Selecting from crystals of four elements by elastic constant C33

We search among 11 crystals of four elements for one with an elastic constant C33 of 342.2 GPa within 9.0 GPa, computing one candidate at a time with SevenNet-l3i5 in SevenNet.

We take the mean nearest-neighbour distance of each candidate from earlier calculations and collect it in the table below.

```
candidate,structure,mean nearest-neighbour distance (Å)
CoNi2SO6,R3,1.806
Cs2GeSnI6,P4/m,3.249
LaTa2AgO7,P4/mmm,2.120
Sr3HfSnO7,I4mm,2.191
MgCd3Se3S,R3m,2.616
Sc2ZnPbO6,P-6m2,2.064
AlGaIn2Se6,R3,2.607
VInSi2O8,I-4m2,1.713
CdHg4Te4Se,I-4,2.809
TiSnPb2O6,P4mm,2.073
LaTiAl2O6,P-3m1,1.934
```

Among crystals of four elements, a larger mean nearest-neighbour distance has mostly gone together with a lower elastic constant C33 in earlier results, and the search makes use of this.

For LaTiAl2O6, the first candidate, we obtain an elastic constant C33 of 276.7 GPa. To raise the result, we pick VInSi2O8, whose mean nearest-neighbour distance is smaller at 1.713 Å. The calculation gives 340.9 GPa. The result lies within the tolerance. We take this crystal as the answer and end the search.